Finding the share of Bi replaced by Sb that gives InBi (P4/nmm) a chosen density

For InBi (P4/nmm), we look for the share of Bi replaced by Sb at which the density equals 7.097 g/cm³ within 0.100 g/cm³. Each run uses PBEsol in the unnamed code. The setting must come from the list 0, 25, 50, 75 and 100 %, as these are the only values at which a run is possible.

The first run, at 50 %, gives 8.191 g/cm³. This value is too high, and one run does not tell us which way to go, so we add a second run at 75 %. It gives 7.668 g/cm³.

The direction is correct, yet the step falls short. The next run, at 100 %, lies further on and yields 7.141 g/cm³. The value falls within the tolerance, which concludes the search.